At what pressure does the change in volume per atom of MnTl4SnF12 (R-3m) reach -15.8 %, within 0.6 %? Calculations with PBEsol in GPAW were used to find out. Bear in mind that we can only look at 2, 4, 6 and 8 GPa, since those are the settings for which runs can be done here.

The search begins at 8 GPa, which gives -18.3 %.

The first run sat at one end of the available settings and its value came out too low. That leaves only the settings on one side, so the next run uses 4 GPa, which gives -11.9 %.

From the last two runs, a linear estimate places the target at about 6.4 GPa. At 6 GPa, the closest available setting, the result is -15.5 %.

This is within the tolerance of the target, so the search stops here after three runs.